Finding the biaxial strain in the (001) plane that gives AlGa5N6 (Cm) a chosen density

Which biaxial strain in the (001) plane gives AlGa5N6 (Cm) a density of 5.655 g/cm³, within 0.020 g/cm³? We find out by calculation with PET-OMAD-S+D3(BJ) in UPET 0.3.1. Only the settings -3, -1.5, 0, +1.5 and +3 % are open to us.

At 0 %, the first run yields 5.763 g/cm³.

At this point the value is too high. A known fact helps here: stretching a crystal usually lowers its density. It points the search toward +1.5 %. The value for +1.5 % is 5.662 g/cm³.

The result is close enough to 5.655 g/cm³. The search is complete after two runs.